This section describes a search for the strain along [100] under uniaxial stress that brings the transverse strain of OsP2 (Pnnm) to -0.514 %, with a tolerance of 0.060 %. All runs use PBEsol in the unnamed plane-wave code. Runs are possible at the following settings only: -2, -1, +1 and +2 %.

Starting at +1 %, the first result is -0.276 %.

So far the result is too high. It is known that a crystal that is stretched in one direction usually shrinks across it. The search is therefore moved to +2 %, and -0.543 % is obtained. This is within the tolerance around the target of -0.514 %, and the search is ended after two runs.